# Which strain along [001] under uniaxial stress brings the minimum direct gap of MgO (rock salt) to its target value

The question for this part of the work was at what strain along [001] under uniaxial stress the minimum direct gap of MgO (rock salt) comes to 4.705 eV, within 0.009 eV. We answered it with PBE calculations in Elk 10.4.9. All calculations start from structures that had previously been relaxed with PBEsol. The calculations could only be carried out at -1.6, -0.8, 0, +0.8 and +1.6 %, so the answer has to be read from these settings.

We began at 0 % and obtained 4.758 eV. That was higher than wanted, but one run could not show which way to go, so we probed at −0.8 % as well and found 4.791 eV. Following a straight line through the previous two results, we expected to meet the target at about +1.28 %. The closest available setting, +1.6 %, gave 4.644 eV. A straight line through the last two runs reaches the target at about +0.60 %. The nearest available setting is +0.8 %, and the run there gave 4.702 eV. That is close enough to the target of 4.705 eV, and no further runs were needed.

For reference, every run mentioned above is collected in the following table in the order it was carried out.

```
strain (%)  minimum direct gap (eV)
0                             4.758
−0.8                          4.791
1.6                           4.644
0.8                           4.702
```